The search concerned Ag2S (Cmcm): at which biaxial strain in the (001) plane would its minimum direct gap be 2.232 eV, within 0.005 eV? It was carried out with HSE06 in VASP 6.6.1. Relaxation of the crystal structures had been carried out earlier, with PBEsol. Calculations could be performed at -1.5, -1, -0.5 and 0 %, and at these settings alone.

The search began at −0.5 %, where the value came out at 2.198 eV. The value was too low. Since one run alone did not indicate the direction, a second one followed at −1.5 %, giving 2.265 eV. A straight line through the last two runs reached the target at about −1.01 %. The nearest available setting was −1 %, which gave 2.231 eV. With this value inside the tolerance, the search was complete after three runs.